At which pressure does the lattice parameter c of KAlMo2O8 (P-3m1) reach 7.027 Å, within 0.030 Å? This is answered with PBEsol calculations in VASP. The accessible settings are limited to 0, 1.5, 3, 4.5 and 6 GPa, and no intermediate values can be run.

The first run, at 6 GPa, gives 6.498 Å. Physically, pressure usually shortens the lattice parameters. The value so far being too low, the next run uses 3 GPa and produces 6.691 Å. The last step went the right way but not far enough, so the next run is at 0 GPa, further on. It gives 7.043 Å. Here the result falls within the tolerance, which concludes the search.

Listed in the following table are all runs, in the order they were made.

\begin{tabular}{lr}
\hline
pressure (GPa) & c (Å) \\
\hline
6 & 6.498 \\
3 & 6.691 \\
0 & 7.043 \\
\hline
\end{tabular}